## Adjusting the biaxial strain in the (001) plane to set the mean nearest-neighbour distance of Rb2S (antifluorite)

For Rb2S (antifluorite), the aim was to find the biaxial strain in the (001) plane at which the mean nearest-neighbour distance came to 3.3395 Å, to within 0.0020 Å. This was done by calculations with PBE+D3(BJ), using VASP. Calculations could be performed at -1.6, -0.8, 0, +0.8 and +1.6 %, and at these settings alone.

Starting at -1.6 %, the calculation gave 3.3167 Å.
The value obtained so far was too low. Since stretching a crystal usually moves its atoms apart, the next run used 0 %, which gave 3.3390 Å.
With this value inside the tolerance, the search was complete after two runs.